**A screen of crystals of space group R3m that contain oxygen by electronic permittivity**

In this part we want to find which of 10 crystals of space group R3m that contain oxygen has an electronic permittivity of 4.792, within 0.100. The electronic permittivity is calculated for one candidate at a time with r2SCAN in the unnamed code.

For each candidate, the minimum direct gap is known from previous calculations:

| candidate | minimum direct gap (eV) |
|---|---|
| KBrO3 | 4.201 |
| KNbO3 | 3.674 |
| PbTiO3 | 2.733 |
| PbZrO3 | 3.578 |
| RbKNb2O6 | 2.897 |
| RbBrO3 | 4.393 |
| CsKNb2O6 | 3.265 |
| LiHO | 5.593 |
| HfPbO3 | 3.536 |
| SnPbO3 | 3.001 |

Earlier results for crystals of space group R3m that contain oxygen show that those with a larger minimum direct gap mostly have a lower electronic permittivity. We used this to guide which candidate to try.

1. The first candidate is PbTiO3, and its electronic permittivity comes out as 6.626.
2. Since this is too high, the next candidate should have a larger minimum direct gap. We chose KNbO3 (3.674 eV) and got 4.873.

So this is the crystal we were looking for.